## The surface energy of Zr2AlN (P6_3/mmc) and the thickness of a film with (10-10) faces needed to reach a given value

We now ask at which thickness of a film with (10-10) faces the surface energy of Zr2AlN (P6_3/mmc) reaches 2.395 J/m², to within 0.003 J/m², and we answer this with calculations using PBEsol in Quantum ESPRESSO 7.5. We should keep in mind that runs are possible only at 5.6, 8.4, 11.2 and 14 Å.

At 5.6 Å, the first calculation gives a value of 2.172 J/m². A value that is too low at an end of the range tells us which way to go, since settings exist on one side only. The next step is 11.2 Å, and this run gives 2.397 J/m². With 2.397 J/m² at 11.2 Å, the target of 2.395 J/m² is reached, and the search ends after two runs.